**Finding the biaxial strain in the (0001) plane that gives TiMoSe2S2 (P3m1) the desired volume per atom**

The aim here is to find the biaxial strain in the (0001) plane at which the volume per atom of TiMoSe2S2 (P3m1) reaches 20.946 Å³ within 0.070 Å³, using rVV10 calculations in the unnamed code. Runs are available at 0, +1.5, +3 and +4.5 % and at no other settings, which means the setting in question can only be one of these.

Starting at +3 %, the calculation gives 21.437 Å³. It is known that stretching a crystal usually gives it more volume. With the current value too high, this pointed the search toward 0 %, and the run there gave 20.518 Å³. A linear estimate from the last two results places the target near +1.4 %. The closest setting available is +1.5 %, where the value is 20.983 Å³. This lies within the tolerance, so the search ends here after three runs.